## Finding the strain along [100] under uniaxial stress that gives WMoO6 (P4mm) a chosen volume per atom

For WMoO6 (P4mm), the volume per atom should reach 14.015 Å³, within 0.007 Å³. The strain along [100] under uniaxial stress needed is found with PET-MAD-S 1.6 in UPET. Calculations are available only at -1.5, 0, +1.5 and +3 %.

At +1.5 %, the first run gives 14.116 Å³. 0 % comes next and gives 14.065 Å³. It was chosen because the value so far is too high and stretching a crystal usually gives it more volume. The last two runs, joined by a straight line, point to about -1.5 %. At -1.5 %, the nearest available setting, the value is 14.013 Å³. This is within the tolerance, so the search ends after three runs.

The table below lists all runs in the order in which they were made.

```
strain (%)  volume per atom (Å³)
1.5                       14.116
0                         14.065
-1.5                      14.013
```